Calculations with r2SCAN+rVV10 in VASP are made, one candidate after another, to find which of 8 tin-doped crystals reaches a maximum gap near the Fermi level of 1.35 eV within 0.04 eV.

Previous calculations have established the change in volume per atom of all candidates. The values are collected in the table that follows.

<table>
<tr><th>candidate</th><th>crystal structure</th><th>defect</th><th>change in volume (%)</th></tr>
<tr><td>Ge</td><td>diamond</td><td>Sn-doped, cell of 32 atoms</td><td>1.49</td></tr>
<tr><td>MnPS3</td><td>C2/m</td><td>Sn-doped, cell of 30 atoms</td><td>3.77</td></tr>
<tr><td>GeBi4Se7</td><td>P-3m1</td><td>Sn-doped, cell of 36 atoms</td><td>-0.66</td></tr>
<tr><td>WTe2</td><td>P6_3/mmc</td><td>Sn-doped, cell of 24 atoms</td><td>-0.56</td></tr>
<tr><td>GeBiSbS4</td><td>R3m</td><td>Sn-doped, cell of 28 atoms</td><td>-0.92</td></tr>
<tr><td>HgSe</td><td>P3_221</td><td>Sn-doped, cell of 24 atoms</td><td>-0.48</td></tr>
<tr><td>GeS</td><td>Pnma</td><td>Sn-doped, cell of 32 atoms</td><td>1.10</td></tr>
<tr><td>GeSb2Te4</td><td>R3m</td><td>Sn-doped, cell of 28 atoms</td><td>-1.03</td></tr>
</table>

The selection is guided by a trend found earlier for tin-doped crystals: those with a larger change in volume per atom tend to have a larger maximum gap near the Fermi level.

1. The first candidate is Sn-doped GeBiSbS4, for which the maximum gap near the Fermi level comes out as 0.39 eV.
2. The value lies below the target. The search therefore turns to Sn-doped Ge, whose change in volume per atom of 1.49 % is larger, and obtains 0.32 eV.
3. Against the expected tendency, Sn-doped Ge lies further from the target. Evidently the change in volume per atom does not determine the result alone. The search proceeds. As the result falls short of the target, the next candidate should have a larger change in volume per atom. Sn-doped MnPS3, with 3.77 %, gives 1.33 eV.

The search thus ends with this crystal, whose value matches the target of 1.35 eV within the tolerance.